Finding the strain along [001] under uniaxial stress at which FeCoNiPt (Pmmm) reaches a set density

The density of FeCoNiPt (Pmmm) should reach 12.91 g/cm³ within 0.01 g/cm³. The strain along [001] under uniaxial stress is varied to find the point. Method: PBEsol, program: Quantum ESPRESSO 7.5. The available settings are -1.6, -0.8, 0, +0.8 and +1.6 %. No others can be run.

Starting point: +1.6 %. Result: 12.78 g/cm³. The result is too low. From physics, stretching a crystal usually lowers its density. That points to 0 % as the next setting. 0 % gives 12.84 g/cm³.

A straight line through the last two runs reaches the target at about -1.87 %. The nearest available setting is -1.6 %. It gives 12.91 g/cm³. This lies within the tolerance. The search ends.